This section searches for the biaxial strain in the (0001) plane that brings the volume per atom of AgPtRu2 (P3m1) to 14.80 Å³, to within 0.05 Å³, using PBEsol calculations in VASP. Runs are possible at -3, -1.5, 0, +1.5 and +3 %, and not at any setting in between.

The result of the first run, at 0 %, is 14.51 Å³. It is known that stretching a crystal usually gives it more volume. As the value obtained so far is too low, the search moves to +3 %, and the result there is 15.06 Å³.

A straight line through the last two runs reaches the target at about +1.6 %. The nearest available setting is +1.5 %, which gives 14.79 Å³. The result lies within the tolerance, and the search stops here.